At which pressure does the mean nearest-neighbour distance of MgCu2SiO4 (P-3m1) come to 1.838 Å, within 0.001 Å? Calculations with rigid-ion Morse, run in LAMMPS, are used to find out. Results can only be obtained for 0, 3, 6 and 9 GPa.

The search begins at 9 GPa, which gives 1.823 Å. At this stage the result is too low. It is known that pressure usually brings the atoms closer together, so the search moved to 3 GPa, which gave 1.839 Å. This meets the target within the tolerance, so the search is complete after two runs. By interpolation, a value of exactly 1.838 Å corresponds to about 3.37 GPa.